For Si2N2O (Cmc2_1), we look for the strain along [010] under uniaxial stress at which the lattice thermal conductivity at 300 K comes to 76.60 W/(m K), allowing a deviation of 0.10 W/(m K). Each run uses PBEsol in VASP. Calculations are available only at the following settings: 0, +1, +2 and +3 %.

We begin at +2 % and obtain 74.78 W/(m K). One run cannot show whether to increase or decrease the setting, and the value is too low. At 0 % we obtain 76.65 W/(m K). This is within the tolerance, so the search ends. For exactly 76.60 W/(m K), interpolation between the runs gives about +0.05 %.